**Choosing the biaxial strain in the (0001) plane at which WMoS4 (P-6m2) attains a required minimum direct gap**

We want the biaxial strain in the (0001) plane at which WMoS4 (P-6m2) has a minimum direct gap of 1.319 eV, within 0.010 eV. To find it, runs are made with optB88-vdW in SIESTA. Calculations can be run only at the following settings: 0, +0.75, +1.5 and +2.25 %.

We begin at 0 %, which gives 1.463 eV. With the first setting already at the limit of the range and its result too high, every remaining candidate lies on one side. Next in line is +1.5 %, with a result of 1.314 eV. This is within the tolerance of the target, and the search is complete. To reach 1.319 eV exactly, interpolation between the runs suggests a setting of about +1.450 %.